Screening films with (11-20) faces by electron affinity

Which of 10 films with (11-20) faces has an electron affinity of 4.98 eV, within 0.05 eV? Electron affinity is calculated one candidate at a time with LDA in CP2K 2026.2. Before these runs, each structure was relaxed with HSE06. Band gap for each candidate, from earlier calculations:

| candidate | crystal structure | film | band gap (eV) |
|---|---|---|---|
| Ga4InP5(11-20) | R3m | 3.9 Å | 1.8 |
| Al2Ga3SbP4(11-20) | R3m | 5.9 Å | 0.2 |
| SnPb3O6(11-20) | R-3 | 5.9 Å | 1.4 |
| InBiO3(11-20) | R3c | 11.7 Å | 2.4 |
| Zn3HgS4(11-20) | P3m1 | 3.9 Å | 2.4 |
| Mg2ZnCdO4(11-20) | P3m1 | 8.3 Å | 1.4 |
| Zn2Cd3Te3S2(11-20) | R3m | 8.5 Å | 1.5 |
| MgTe(11-20) | NiAs type | 10.5 Å | 0.8 |
| ZrZnN2(11-20) | P3m1 | 8.2 Å | 2.1 |
| Y2ZnNiO6(11-20) | R-3 | 5.4 Å | 0.4 |

For films with (11-20) faces, earlier results link a larger band gap mostly to a smaller electron affinity, which guides the next choice. Start with Y2ZnNiO6(11-20). Its electron affinity is 6.01 eV. The result is too high, so SnPb3O6(11-20) follows, its band gap larger at 1.4 eV. Result 4.10 eV. The last two results, joined by a straight line, reach the target at a band gap of approximately 0.9 eV. The next candidate is therefore MgTe(11-20) (0.8 eV), giving 4.97 eV. 4.97 eV for MgTe(11-20) meets the target of 4.98 eV, after three runs.